Which of 11 crystals that contain tantalum has an effective hole mass of 1.84 mₑ, within 0.07 mₑ? We calculated the effective hole mass with PBEsol in CP2K 2026.2, one candidate at a time. The structures used here had been relaxed with PBE.

Earlier calculations give the minimum direct gap of every candidate. These values are listed below.

| candidate | minimum direct gap (eV) |
|---|---|
| Li2TaNbO6 (R3) | 3.5 |
| Sc3TaO7 (Cmmm) | 2.7 |
| TaAlPb2O6 (P4/mmm) | 1.3 |
| TaAg2SbO6 (R-3) | 1.5 |
| KLiTaNbO6 (R3) | 2.6 |
| LuScTa2O8 (P2) | 4.0 |
| Ba4TaGaO8 (C2/m) | 3.3 |
| Li2TaNbO6 (R-3) | 3.0 |
| Ba2TaBiS6 (Fm-3m) | 1.1 |
| Ba2TaBiO6 (Fm-3m) | 2.6 |
| Ta2ZnO6 (P4_2/mnm) | 2.7 |

Among crystals that contain tantalum, a larger minimum direct gap mostly goes with a larger effective hole mass, according to earlier results. This trend guided the search.

The first candidate is Sc3TaO7. Its effective hole mass is 0.72 mₑ.

The result falls short of the target. LuScTa2O8, with its larger minimum direct gap of 4.0 eV, gives 2.21 mₑ.

The linear estimate for the minimum direct gap is 3.7 eV. Among those left, Li2TaNbO6 (R3) is closest, at 3.5 eV. Its value is 1.95 mₑ.

A linear estimate places the target near a minimum direct gap of 3.3 eV. The closest remaining candidate is Ba4TaGaO8, with 3.3 eV, which gives 3.04 mₑ.

The result for Ba4TaGaO8 moved away from the target, against the rule of thumb. The minimum direct gap is not all that counts. To lower the result, we chose Li2TaNbO6 (R-3), whose minimum direct gap is smaller (3.0 eV). This gives 1.80 mₑ.

This crystal meets the target of 1.84 mₑ, and the search ends.